The biaxial strain in the (001) plane at which the density of Fe4Co3Rh (P4/mmm) reaches 9.23 g/cm³, within 0.01 g/cm³, is sought here by calculations with PBEsol in VASP. The settings considered here are restricted to -3.6, -2.4, -1.2 and 0 %.

The first run, at 0 %, yields 9.07 g/cm³.

It is known that stretching a crystal usually lowers its density. With the current value too low, the calculation was therefore repeated at −1.2 %, which yielded 9.15 g/cm³.

A straight line through the last two runs reaches the target at about −2.4 %. The nearest available setting, −2.4 %, gives 9.20 g/cm³.

From a straight line through the two most recent results, the target is expected at about −3.1 %. The run is made at −3.6 %, the nearest available setting, and gives 9.23 g/cm³.

The result is therefore sufficiently close to the target of 9.23 g/cm³, and no further runs were needed.